Which of these 14 crystals that contain tungsten reaches an elastic constant C12 of 187 GPa (within 8 GPa)? We check one candidate after another with PBE calculations in the unnamed plane-wave code.

We start from the volume per atom of the candidates, which earlier calculations have already provided.

```
candidate          volume per atom (Å³)
WSiAs (P4/nmm)                     15.7
WPbO4 (I4_1/amd)                   18.0
Al5W (P6_322)                      15.5
WN (WC type)                       10.3
HfVWC3 (P3m1)                      10.6
WSiGe (I4mm)                       14.5
TaW3 (R-3m)                        16.5
W2MoN3 (I4/mmm)                    10.4
ReWO6 (P4/mmm)                     13.7
V2W (cubic Laves)                  14.3
CaWO4 (I4_1/amd)                   15.5
WO3 (P6/mmm)                       15.3
Li6WSiS8 (P-42m)                   27.3
CoW2Si (F-43m)                     13.9
```

To choose among the candidates, we lean on earlier results for crystals that contain tungsten. In those, a larger volume per atom mostly came with a lower elastic constant C12.

1. Our first calculation is for WO3. The result is 87 GPa.
2. To bring the value up, we choose a crystal with a smaller volume per atom, namely HfVWC3 (10.6 Å³). The result is 129 GPa.
3. That is too low. The next candidate, WN, has a smaller volume per atom (10.3 Å³) and gives 187 GPa.

This crystal meets the target of 187 GPa within the tolerance, and the search ends.